## Finding the biaxial strain in the (001) plane that gives TaFePb2O6 (P4/mmm) the volume per atom I want

The aim is to locate the biaxial strain in the (001) plane for which the volume per atom of TaFePb2O6 (P4/mmm) comes to 12.707 Å³ within 0.010 Å³, using PBEsol in the unnamed plane-wave code. Only 0, +0.8, +1.6 and +2.4 % are available as settings for the runs.

The first run, at 0 %, gives 12.479 Å³. Because stretching a crystal usually gives it more volume, a result that is too low points toward +1.6 %. Running that setting gives 12.631 Å³. From a straight line through the last two runs, the target should be met at around +2.40 %. The closest setting is +2.4 %, and it gives 12.709 Å³. That is within the tolerance of the target, so the search stops here.